For Al3NO3 (R-3m), we seek the strain along [0001] under uniaxial stress at which the band gap comes to 6.299 eV within 0.006 eV, using TASK calculations in GPAW 26.7.0. Structural relaxation preceded these calculations and used PBEsol. Calculations are available only at -1, 0, +1 and +2 %, so the answer must be chosen from these settings.

Starting at 0 % gives 6.340 eV.

The value is too high so far, and the direction of change is not yet known, so +2 % is tried next. The result is 6.238 eV.

A linear estimate from the last two results puts the target at about +0.8 %, so the run is made at +1 %, the closest setting available, and gives 6.298 eV.

This meets the target of 6.299 eV within the tolerance, and no further runs are needed.